Finding the biaxial strain in the (100) plane that gives Co5Pd3 (Pm) the wanted in-plane stress

At which biaxial strain in the (100) plane does the in-plane stress of Co5Pd3 (Pm) reach 2.2 GPa, within 0.4 GPa? Calculations with PBEsol in VASP 6.6.1 are used to find out. Only the settings -1, -0.5, +0.5 and +1 % can be computed.

At +1 %, the starting point, the result is 3.6 GPa. So far the result is too high. It is known that more stretching needs more tensile stress. The search therefore moves to -0.5 %, which gives -1.9 GPa. By a linear estimate from the two most recent runs, the target lies at about +0.62 %. At +0.5 %, the nearest available setting, the result is 1.9 GPa. With the target at 2.2 GPa, the result falls within the tolerance. The search therefore stops.

Below, the same runs appear in tabular form, earliest first.

```
strain (%)	in-plane stress (GPa)
1	3.6
-0.5	-1.9
0.5	1.9
```